Out of 9 crystals that contain oxygen, I looked for one with a mean nearest-neighbour distance of 2.143 Å, within 0.010 Å. Each candidate was calculated in turn using MACE-MPA-0 in MACE 0.3.16. The mean atomic mass was already available for all the candidates and is listed below.

```
candidate            mean atomic mass (u)
CrMoO6 (P4/mmm)                     30.49
Al2CO (P-4m2)                       20.49
Ba2YCu4O8 (Cmmm)                    49.72
Mg3ZnO4 (P-6m2)                     25.29
Ba3Ta2SnO9 (P-3m1)                  69.11
Sr4TaRhO8 (C2/m)                    54.45
Ca2LaTaO6 (C2/m)                    49.60
Rb2ScTa2O8 (P4/mmm)                 54.29
TaBiO4 (P-4m2)                      75.65
```

The choice of candidates was guided by earlier results for crystals that contain oxygen, in which a higher mean atomic mass is mostly accompanied by a larger mean nearest-neighbour distance.

The search started with Ba2YCu4O8, giving a mean nearest-neighbour distance of 2.060 Å. The result falls short of the target, so Ba3Ta2SnO9 was chosen for its higher mean atomic mass (69.11 u). It gives 2.203 Å. A linear estimate based on the last two results suggests a mean atomic mass of about 60.97 u. Of the remaining crystals, Sr4TaRhO8 (54.45 u) lies nearest to this, and its result is 2.147 Å. This lies close enough to the target of 2.143 Å, so the search ended with this crystal after three runs.